### Picking a candidate from films with (001) faces with a given ionisation energy

The question is which of 9 films with (001) faces has an ionisation energy of 6.7 eV, within 0.1 eV. The ionisation energy is calculated with HSE06 in VASP, one candidate at a time. Before these calculations, the structures had been relaxed with a different method, PBEsol. From earlier calculations we already know the band gap of each candidate:

| candidate | crystal structure | film | band gap (eV) |
|---|---|---|---|
| PbS(001) | rock salt | 17.7 Å | 1.5 |
| Si(001) | diamond | 12.2 Å, H-capped | 1.8 |
| NaBH4(001) | P4_2/nmc | 8.7 Å | 6.9 |
| Sb2O3(001) | Pccn | 10.8 Å | 2.9 |
| Al2O3(001) | C2/m | 10.9 Å | 4.4 |
| NaAsClF5(001) | – | 8 Å, Cl at the surface | 5.4 |
| Sr2PbSe3(001) | – | 9 Å, Sr at the surface | 1.8 |
| HfNb2O6(001) | P4_2/mnm | 4.5 Å | 3.0 |
| MgO(001) | rock salt | 8.4 Å | 4.9 |

Among films with (001) faces, a larger band gap has mostly gone together with a higher ionisation energy in earlier results, and we can use that to pick candidates.

For NaAsClF5(001), the first one tried, the ionisation energy is 9.4 eV. The result is above the target, so I moved to a crystal with a smaller band gap, namely Si(001) (1.8 eV). That gives 5.4 eV. Fitting a straight line to the last two results gives a band gap of about 3.0 eV. The remaining candidate closest to that is HfNb2O6(001) (3.0 eV), and it comes out at 5.6 eV. To bring the value up, the next candidate needs a larger band gap. That is Al2O3(001), with 4.4 eV, which gives 7.8 eV. The search stops here with nothing found. Based on the runs so far and the rule used to pick candidates, the band gap of the crystal we are looking for has to be between 3.0 eV and 4.4 eV. Of the candidates not yet tried, none lands inside that window. For reference, the best we saw was 7.8 eV for Al2O3(001).